We want the band gap of La2ZnO4 (I4/mmm) to come to 0.441 eV, within 0.005 eV, by changing the shear strain between [110] and [001]. Calculations with PBEsol in VASP 6.6.1 show when it does. The choice is limited to 0, +1.12, +2.25 and +3.38 %, the only settings at which runs can be made.

Start with 0 %: the result is 0.395 eV.

The first result, taken at an end of the range, was too low. That leaves settings on one side only, so we go on with +1.12 %, which yields 0.412 eV.

Draw a straight line through the last two results: it hits the target near +3.0 %. The nearest setting we can use is +3.38 %, and it gives 0.488 eV.

A linear estimate from the last two runs points to about +2.0 %, so we run at +2.25 %, the closest setting, and get 0.444 eV.

That is close enough to the target of 0.441 eV, and we are done after four runs.